Selecting among crystals of three elements by density

The task is to find, among 11 crystals of three elements, a crystal whose density is 2.5 g/cm³ within 0.2 g/cm³. Each candidate is calculated in turn with PBE, using VASP 6.6.1. The following table gives the known mean atomic mass for every candidate.

```
candidate                 mean atomic mass (u)
In3Ni9C (P4/mmm)                          68.1
KBiO3 (cubic perovskite)                  59.2
Co2Ni3Cu (Cm)                             59.6
HfMoC2 (R3m)                              74.6
Li6AgHg (P4/mmm)                          43.8
ZrZnO3 (R3c)                              40.9
Al2In3Sb5 (I-4m2)                        100.7
TiIrO4 (Cmmm)                             50.7
Mg14AlBi (P-6m2)                          36.0
Zr3HfO8 (P-42m)                           48.3
Na5Sr2As3 (I4/mmm)                        51.5
```

Among crystals of three elements, a higher mean atomic mass mostly goes with a higher density, as earlier results show. The search uses this to pick candidates. We start with Li6AgHg and obtain 4.2 g/cm³. The result is too high. With a lower mean atomic mass of 36.0 u, Mg14AlBi is next and gives 2.6 g/cm³. This crystal is the one sought, and the search ends.